The question here is which of 13 crystals that contain sulfur has a density of 5.009 g/cm³, within 0.200 g/cm³. The density is calculated with PBEsol in VASP, one candidate at a time.

Below we list the mean atomic mass of all candidates, which is already known.

| candidate | mean atomic mass (u) |
|---|---|
| Na2Li2SeS (R3m) | 28.48 |
| Bi2SO2 (Pnnm) | 96.40 |
| Au5PS4Cl2 (Cm) | 101.25 |
| Si2SnS3O3 (P1) | 35.45 |
| Pb4TeSe2S (Pmmm) | 143.30 |
| Be2HgS3 (P3m1) | 52.47 |
| ZnCuS2 (C2/m) | 48.26 |
| BaHgS2 (R-3m) | 100.51 |
| AlAuSeS (Pmn2_1) | 83.75 |
| KNbS3 (Amm2) | 45.64 |
| CdHgSeS (Pmm2) | 106.01 |
| LiCu4S4 (P-3m1) | 43.26 |
| GaCuTeS (R3m) | 73.23 |

Earlier results for crystals that contain sulfur show that those with a higher mean atomic mass mostly have a higher density. This guides the choice of the next candidate.

Starting with LiCu4S4, we obtain 4.668 g/cm³. The result is too low. Following the rule of thumb, we pick ZnCuS2, which has a higher mean atomic mass of 48.26 u, and obtain 4.966 g/cm³. It matches the target of 5.009 g/cm³, and the search stops with this crystal.